Screening crystals with the Heusler structure for a target maximum zone-centre phonon frequency without LO shift

Which of 12 crystals with the Heusler structure has a maximum zone-centre phonon frequency without LO shift of 315.76 cm⁻¹, within 7.00 cm⁻¹? We calculated the maximum zone-centre phonon frequency without LO shift with MACE-MPA-0 in MACE 0.3.16, one candidate at a time. The candidates and their previously known mean atomic mass are as follows.

| candidate | mean atomic mass (u) |
|---|---|
| Al2PtIr | 110.32 |
| TaAl2Ni | 73.40 |
| Co2NiGe | 62.30 |
| Al2CoNi | 42.90 |
| LiGa2Ni | 51.27 |
| CdFe2Hg | 106.17 |
| Li2LaAl | 44.94 |
| CdCo2Hg | 107.72 |
| NbWMo2 | 117.16 |
| LiIn2Sn | 88.82 |
| Ni2MoSn | 83.01 |
| GdLuIn2 | 140.47 |

The choice of candidates was guided by earlier results for crystals with the Heusler structure, in which a higher mean atomic mass mostly goes with a lower maximum zone-centre phonon frequency without LO shift.

We began with Co2NiGe, for which the maximum zone-centre phonon frequency without LO shift is 213.83 cm⁻¹. With the value below the target, the search moved to Al2CoNi, a crystal with a lower mean atomic mass (42.90 u), which gives 331.59 cm⁻¹. A straight line through the two most recent results meets the target at a mean atomic mass near 45.51 u. The nearest remaining candidate, Li2LaAl with 44.94 u, gives 304.32 cm⁻¹. With the target set at 315.76 cm⁻¹, the search did not yield a matching crystal. The rule applied throughout, together with the results obtained, constrains the mean atomic mass of the wanted crystal to lie between 42.90 u and 44.94 u. None of the candidates not yet examined falls in this window, and the best approximation remains Li2LaAl, with 304.32 cm⁻¹.